This search covers 10 crystals that contain magnesium. The target is a band gap of 2.7 eV, with a tolerance of 0.2 eV, and I calculate the candidates singly with LDA in the unnamed code. For each candidate, the volume per atom from earlier calculations is listed below.

| candidate | structure | volume per atom (Å³) |
|---|---|---|
| MgS | CsCl type | 16.50 |
| MgO2 | I4/mcm | 8.27 |
| MgO2 | Pa-3 | 9.07 |
| MgS | rock salt | 16.87 |
| MgO | rock salt | 8.99 |
| MgF2 | rutile | 10.42 |
| Mg2ZnO3 | P-3m1 | 9.11 |
| Ca3Mg | P-6m2 | 34.28 |
| Mg3Si4H2O12 | P-1 | 10.36 |
| MgTe | NiAs type | 24.99 |

Earlier results for crystals that contain magnesium show that those with a larger volume per atom mostly have a smaller band gap, and I used this to guide my choice.

The first candidate is Mg2ZnO3, with a band gap of 3.4 eV. Since the result is too high, I moved to MgF2, whose volume per atom is larger at 10.42 Å³. The result is 7.1 eV. For MgF2 the value moved the wrong way, contrary to what the rule of thumb suggests. So the volume per atom does not decide everything, and I carry on. Since the result is too high, I moved to MgTe, whose volume per atom is larger at 24.99 Å³. The result is 0.8 eV. The value is too low. So the next pick is MgS (rock salt), whose volume per atom is smaller, at 16.87 Å³. It gives 2.6 eV. With this result, I have found the crystal I was looking for, after four runs.